Screening crystals that contain gallium by minimum direct gap

The aim is to find, among 11 crystals that contain gallium, one with a minimum direct gap of 1.441 eV ± 0.100 eV. Candidates are calculated one by one with r2SCAN in the unnamed code. Before these calculations, all structures had been relaxed with PBEsol. Known values of the mean atomic mass for all candidates:

\begin{tabular}{lrr}
\hline
candidate & structure & mean atomic mass (u) \\
\hline
YGaO3 & C2/m & 41.33 \\
YGaN2 & P3m1 & 46.66 \\
Al4Ga4As5P3 & Pm & 53.40 \\
Ga2O3 & Ia-3 & 37.49 \\
GaInCu2Se4 & I-4 & 78.44 \\
Y3ScGa2N6 & Cm & 44.60 \\
Ga3In2AsN4 & P1 & 56.98 \\
Ga4Te3Se3 & Pm & 89.86 \\
AlGa2BP4 & P3m1 & 37.64 \\
GaInO3 & Cm & 46.51 \\
Ga5InP6 & Cm & 54.11 \\
\hline
\end{tabular}

Among crystals that contain gallium, earlier results link a higher mean atomic mass to a smaller minimum direct gap in most cases. We use this to choose. A first calculation on Ga3In2AsN4 gives 0.603 eV. To bring the value up, a crystal with a lower mean atomic mass is chosen. This is Y3ScGa2N6 (44.60 u), which gives 2.170 eV. The linear estimate for the mean atomic mass is about 50.36 u. Al4Ga4As5P3 comes closest among the remaining candidates, at 53.40 u. Result: 1.485 eV. This meets the target of 1.441 eV. The search ends here.